For GaInAs2 (Amm2), we search for the share of As replaced by P that brings the band gap to 0.45 eV, allowing a deviation of 0.04 eV. All runs use r2SCAN in the unnamed plane-wave code. Only the following settings are available for runs: 0, 12.5, 62.5, 87.5 and 100 %.

We begin at 62.5 % and obtain 1.00 eV. The first value lies above the target. To learn which way to move, we add a run at 12.5 %, giving 0.43 eV. This result is close enough to the target of 0.45 eV, and we stop here after two runs.